Matching a density within crystals of three elements

We search 9 crystals of three elements for a density of 5.510 g/cm³ within 0.200 g/cm³, running optPBE-vdW in VASP for one candidate after another.

The table below lists the known mean atomic mass for every candidate.

| candidate | mean atomic mass (u) |
|---|---|
| Zr5Se3S (Cm) | 81 |
| InAuPd2 (P4/mmm) | 131 |
| Pb3Te2Se (P-3m1) | 159 |
| AlSiS (R-3m) | 29 |
| Hf5Se3S (Cm) | 129 |
| Zn2CdSe3 (I2_12_12_1) | 80 |
| Ti5Se3S (Cm) | 56 |
| Sn2PbS3 (P-3m1) | 90 |
| ZrSn3O8 (Cm) | 48 |

For crystals of three elements, earlier results link a higher mean atomic mass to a higher density in most cases. This trend guides which candidate is tried next. Starting with Hf5Se3S, we obtain a density of 10.163 g/cm³. That is too high, so a crystal with a lower mean atomic mass comes next: Ti5Se3S, with a mean atomic mass of 56 u. It gives 5.199 g/cm³. Below the target, so the search turns to a higher mean atomic mass. Zn2CdSe3, at 80 u, yields 5.697 g/cm³. This crystal meets the target of 5.510 g/cm³ within tolerance, so the search stops.